Adjusting thickness of a hydrogen-capped film with (001) faces to reach a chosen ionisation energy in SiGe (Pmma)

Which thickness of a hydrogen-capped film with (001) faces brings the ionisation energy of SiGe (Pmma) to 4.78 eV, within 0.04 eV? Calculations with HSE06@PBE, done in GPAW, settle this. The crystal structures were relaxed beforehand with LDA, a different method. Runs are possible only at 5.5, 11, 16.5 and 22 Å.

Start at 11 Å. The run gives 5.09 eV. Too high. With one run, the way to go is unclear. The second run, at 22 Å, gives 4.79 eV. This matches 4.78 eV within the tolerance. The search stops after two runs.